# Locating a target minimum direct gap among crystals of space group Cm

The question is which of 9 crystals of space group Cm has a minimum direct gap of 0.449 eV, within 0.100 eV. The minimum direct gap is calculated for one candidate at a time with r2SCAN in VASP. Each candidate's mean nearest-neighbour distance, known from earlier calculations, appears in the following table.

```
candidate,mean nearest-neighbour distance (Å)
Y3Sc2InN6,2.312
Zn2CdHg3Te6,2.731
Sc2GaInN4,2.196
Zr3Hf3N4O6,2.075
AlGa5Sb6,2.655
AlGa2In3Sb6,2.720
Ga4InSb5,2.671
Al2InSbP2,2.445
Mg3Sc2Al3InO12,1.930
```

For crystals of space group Cm, earlier results point to a link: a larger mean nearest-neighbour distance usually comes with a smaller minimum direct gap. The search uses this as a guide.

First in line is Zr3Hf3N4O6, whose minimum direct gap is 3.455 eV. Since the result is above the target, the next candidate has a larger mean nearest-neighbour distance. The choice is Ga4InSb5 (2.671 Å), which gives 0.224 eV. From a linear estimate through the last two results, the target lies near a mean nearest-neighbour distance of 2.629 Å. The closest remaining candidate is AlGa5Sb6, at 2.655 Å, which gives 0.418 eV. That value lies close enough to 0.449 eV, and this crystal ends the search after three runs.